This section determines the biaxial strain in the (001) plane required for ScAl2InN4 (P2/m) to reach a density of 5.49 g/cm³ within 0.02 g/cm³. All runs were performed in VASP 6.6.1 at the PBE level. Only the settings -2, -1, 0, +1 and +2 % can be used for the runs.

The first setting tested was +2 %, giving 5.24 g/cm³. It is known that stretching a crystal usually lowers its density. Because the current value is too low, +1 % was chosen next, and it yielded 5.32 g/cm³. A linear estimate from the last two results places the target near −1.1 %. The closest available setting is −1 %, which gave 5.50 g/cm³. The required value of 5.49 g/cm³ is reproduced within the tolerance. No further settings were tried.